Here the candidates are 13 point defects in crystals that contain sulfur, and the target is a change in volume per atom of −0.39 % within 0.09 %. We compute it with r2SCAN in VASP for one crystal at a time.

Before starting, it helps to collect what earlier calculations tell us about the distance to the site's neighbours of each candidate:

```
candidate,crystal structure,defect,mean distance to neighbours (Å)
NiSbS,P2_13,25% Pb,2.648
Mg2Zn2Se3S,P3m1,12.5% Al,2.444
BaCu2S2,I4/mmm,"Rb-doped, cell of 25 atoms",3.319
SiS2,I-42d,"Ni-doped, cell of 24 atoms",2.155
Ga2HgS4,I-4,"Cd-doped, cell of 35 atoms",2.545
Na2TiCuS4,P-6m2,6.25% Cl,2.406
MgCdS2O8,Amm2,12.5% N,1.574
Cd6TeSeS4,P3m1,"In-doped, cell of 36 atoms",2.565
Cd3Se2S,Cm,"As-doped, cell of 36 atoms",2.629
Zr2CS,P6_3/mmc,"Se-doped, cell of 32 atoms",2.739
Cu3AsS4,P-43m,"Ge-doped, cell of 32 atoms",2.266
Zn3Hg3Te5S,P3m1,11.1% Cu,2.591
ZnAg2SnS4,I-4,"Ge-doped, cell of 32 atoms",2.243
```

For point defects in crystals that contain sulfur, earlier results suggest a simple rule: a larger distance to the site's neighbours usually means a larger change in volume per atom. We let this rule steer the search.

The first calculation, for NiSbS with 25% Pb, gives 0.95 %. The value exceeds the target. Next is Ni-doped SiS2, with a smaller distance to the site's neighbours, namely 2.155 Å. The calculation gives −0.34 %. So this is the crystal we were looking for.